We calculate the formation energy of 16 crystals that contain zirconium one after another, with PBE in VASP, until one lands within 0.100 eV/atom of -2.359 eV/atom.

The table lists the volume per atom of every candidate, taken from earlier calculations.

| candidate | volume per atom (Å³) |
|---|---|
| Zr5C2N3 (R-3m) | 12.529 |
| Sr2ZrRuO6 (P4/mbm) | 13.261 |
| Ba2ZrTiO6 (P4mm) | 14.210 |
| ZrNbSi4 (F222) | 15.612 |
| ZrHgB2O6 (R-3) | 11.746 |
| CaZrTiPbO6 (F-43m) | 13.223 |
| Zr3HfS8 (Pmm2) | 20.724 |
| ZrTi4N5 (R-3m) | 10.103 |
| ZrFeO3 (R3c) | 11.842 |
| Zr6TiGeO16 (C2) | 11.285 |
| ZrMn2 (cubic Laves) | 14.396 |
| ZrGe3Sn4 (P3m1) | 31.463 |
| Zr2HfTiO8 (P1) | 11.597 |
| Mg4Zr2SiSnN8 (P1) | 13.400 |
| Zr3HfSi2Ge2 (Pm) | 18.214 |
| ZrTi2MoSi8 (C222) | 14.617 |

The choice follows a trend seen in earlier results for crystals that contain zirconium. Those with a larger volume per atom mostly have a higher formation energy.

The first calculation treats Zr3HfSi2Ge2 and yields -0.829 eV/atom.

The result exceeds the target. We move to a smaller volume per atom and pick Zr6TiGeO16 (11.285 Å³), which gives -3.165 eV/atom.

From a straight line through the last two points, the target falls at a volume per atom of about 13.676 Å³. We take Mg4Zr2SiSnN8 (13.400 Å³), the nearest one left, and get -0.991 eV/atom.

The linear estimate from the last two results is a volume per atom of about 12.069 Å³. The nearest remaining candidate is ZrFeO3, at 11.842 Å³, which gives -2.359 eV/atom.

That is within the tolerance, so this crystal is the one sought. The search stops here.